Selection of a crystal with a chosen mean nearest-neighbour distance from crystals of space group P4/mmm

This search runs through 10 crystals of space group P4/mmm to find a mean nearest-neighbour distance of 3.210 Å, allowing 0.040 Å. Calculations with r2SCAN+SOC in VASP 6.6.1 are done for one crystal at a time. The candidates and their known mean atomic masses are listed here.

```
candidate   mean atomic mass (u)
Sc2AlGaN4                   30.3
Sn3PbSeS3                   92.3
GeSnTeS                     87.8
Sc2AlInN4                   36.0
Sn3PbSe2S2                  98.2
Nb2CuRu                     87.6
Al2CuRu                     54.6
Pb2SeS                     131.4
Sn3PbSe3S                  104.0
SnPbTe2                    145.3
```

Previous results for crystals of space group P4/mmm relate the two properties. Those with a higher mean atomic mass mostly have a larger mean nearest-neighbour distance, and this directs the choice.

1. For the first candidate, Pb2SeS, the calculated mean nearest-neighbour distance is 3.028 Å.
2. A value below the target calls for a higher mean atomic mass. The choice is SnPbTe2, whose mean atomic mass is 145.3 u, and its result is 3.227 Å.

The result matches the target of 3.210 Å within the tolerance. This crystal is the one looked for.